The question is which share of Au replaced by Ag gives Au (fcc) a density of 16.3 g/cm³, within 0.4 g/cm³. It was answered by calculations with PET-OMat-S in UPET. Calculations are available only at the following settings: 0, 25, 50, 75 and 100 %.

A first calculation at 100 % yields 10.0 g/cm³.

The first run sat at one end of the available settings and its value came out too low. That leaves only the settings on one side, so the next run uses 75 %, which gives 12.1 g/cm³.

From the last two runs, a linear estimate places the target at about 25 %. At 25 %, the closest available setting, the result is 16.2 g/cm³.

That meets the target within the tolerance, which ends the search after three runs.